At which biaxial strain in the (001) plane does the volume per atom of BPO4 (I-4) reach 10.138 Å³, within 0.010 Å³? LDA calculations in CP2K are used to find out. Runs are available only at 0, +0.5, +1 and +1.5 %.

At +0.5 %, the starting point, the result is 10.211 Å³. The last result is too high. Given that stretching a crystal usually gives it more volume, the search continues with 0 %. The result there is 10.140 Å³. This meets the target of 10.138 Å³ within the allowed deviation. No further runs are needed.